CaMgC2N4 (C2/m): finding the thickness of a film with (010) faces for a given electron affinity

Search for the thickness of a film with (010) faces that brings the electron affinity of CaMgC2N4 (C2/m) to 1.75 eV, within 0.01 eV. The values are calculated with PBEsol in Quantum ESPRESSO. The calculations can be done at 3.4, 5.2, 6.9 and 8.6 Å and at no other setting.

The search begins at 6.9 Å, with a result of 1.71 eV.

A second run is needed to find the direction, since the value is too low. At 5.2 Å it gives 1.76 eV. This lies within the tolerance. The search ends.